Goal: the biaxial strain in the (001) plane at which LiHO (P4/nmm) has a minimum direct gap of 6.18 eV, within 0.01 eV. Calculations with HSE06@PBE in GPAW. Before these runs, each structure was relaxed with r2SCAN+D3(BJ). Settings other than -2, -1, 0, +1 and +2 % cannot be run.

At 0 % the result is 6.23 eV.

Too high, and the direction is not yet known, so a second run at +1 %: 6.18 eV. The target of 6.18 eV is met within tolerance, so the search stops here.